Volume per atom of TaVMoSi6 (P2) as a function of biaxial strain in the (001) plane

At which biaxial strain in the (001) plane does the volume per atom of TaVMoSi6 (P2) reach 13.77 Å³, within 0.05 Å³? PBE calculations in SIESTA 5.4.2 answer this. The entries for this crystal cover -2.4, -1.2, 0, +1.2 and +2.4 % and no other settings.

A first calculation at −2.4 % yields 13.27 Å³. So far the value is too low. It is known that stretching a crystal usually gives it more volume. Accordingly 0 % is tried next and yields 13.75 Å³. The result lies within the tolerance, and the search stops here.